My aim was a crystal with a maximum zone-centre phonon frequency without LO shift of 366 cm⁻¹, within 10 cm⁻¹, chosen from 9 crystals that contain zirconium. I calculated each candidate's maximum zone-centre phonon frequency without LO shift in turn with PET-OMAD-S in UPET. Here is the mean nearest-neighbour distance of each candidate, as found in earlier calculations.

```
candidate   structure  mean nearest-neighbour distance (Å)
Zr2Fe          I4/mcm                               2.6784
Zr2TiTaSi4       Pmmm                               2.6193
ZrTi7Si8         Pmmm                               2.6319
Zr4AlCdC2       P-6m2                               2.4801
ZrTi2C3        I4/mmm                               2.1302
Zr2Al3Ga3       I-4m2                               2.8069
ZrTiGe2        P4/mmm                               2.6381
ZrTi3Si3Ge         Pm                               2.5205
ZrHf4N5          Immm                               2.2367
```

In earlier results for crystals that contain zirconium, a larger mean nearest-neighbour distance is mostly paired with a lower maximum zone-centre phonon frequency without LO shift. I used that pattern to decide which candidate to try.

The first candidate is ZrTi2C3, and its maximum zone-centre phonon frequency without LO shift comes out as 675 cm⁻¹. That is too high, so next comes a crystal with a larger mean nearest-neighbour distance: ZrTi3Si3Ge, with 2.5205 Å. It gives 437 cm⁻¹. Drawing a straight line through the last two results, I expect the target near a mean nearest-neighbour distance of 2.6369 Å. The closest candidate left is ZrTiGe2, at 2.6381 Å, which gives 283 cm⁻¹. A linear estimate points to a mean nearest-neighbour distance of roughly 2.5747 Å. Among the remaining crystals, Zr2TiTaSi4 is closest at 2.6193 Å, and its result is 369 cm⁻¹. This crystal fits the target of 366 cm⁻¹, and I stopped there after four runs.